At which strain along [111] under uniaxial stress does the mean nearest-neighbour distance of SiC (zinc blende) reach 1.8984 Å, within 0.0010 Å? Calculations with PET-OMat-S in UPET 0.3.1 answer this. Calculations can be done at -3, -1.5, 0, +1.5 and +3 % and at no other setting.

Starting at 0 %, the result is 1.8948 Å.

It is known that stretching a crystal usually moves its atoms apart. With the current value too low, the search continues at +1.5 %, which yields 1.8982 Å. This is within the tolerance, and the search ends.